This search aims to find the biaxial strain in the (001) plane at which Sr2ZrHfO6 (I4/m) attains a density of 6.44 g/cm³, to within 0.01 g/cm³, using PBEsol calculations in the unnamed code. Only the settings -0.8, 0, +0.8 and +1.6 % were available for the calculations, and any answer must be drawn from them.

At 0 %, the initial run gives 6.61 g/cm³. The value so far was too high. Because stretching a crystal usually lowers its density, the next run used +0.8 %, which gave 6.53 g/cm³. A linear estimate from the last two runs points to about +1.70 %, so we run at +1.6 %, the closest available setting, and obtain 6.45 g/cm³. This lies within the tolerance, so the search ends here.